The task is to find, among 12 crystals that contain selenium, a crystal whose minimum direct gap is 1.04 eV, to within 0.08 eV. Each candidate is calculated in turn with PBE in FLEUR MaX-R8.1. These calculations start from structures that had been relaxed with PBEsol, not with the method used for the values themselves.

The table below gives the known mean atomic mass of each candidate.

| candidate | structure | mean atomic mass (u) |
|---|---|---|
| Mg2SeS | R3m | 39.91 |
| ScTlSe2 | R-3m | 101.82 |
| ZnPbSeS | P3m1 | 95.90 |
| Be4SeS3 | P-43m | 26.40 |
| Zn4SeS3 | P-43m | 54.58 |
| NaSbTeSe | R3m | 87.83 |
| Zn2TeSe | P-4m2 | 84.33 |
| NaAsTeSe | P3m1 | 76.12 |
| MgCdSe2 | R-3m | 73.66 |
| ZrCdAu6Se6 | R3 | 132.81 |
| Cd4Se3S | Cm | 89.83 |
| Cd2SeS | R3m | 83.96 |

Among crystals that contain selenium, earlier results show a general pattern: where the mean atomic mass is higher, the minimum direct gap is mostly smaller. This helps guide the search.

The search starts with Mg2SeS, which gives 2.75 eV. This is too high, so a crystal with a higher mean atomic mass comes next: ScTlSe2, with 101.82 u. It gives 0.97 eV. This matches the target within the tolerance, so this crystal is the one we were looking for.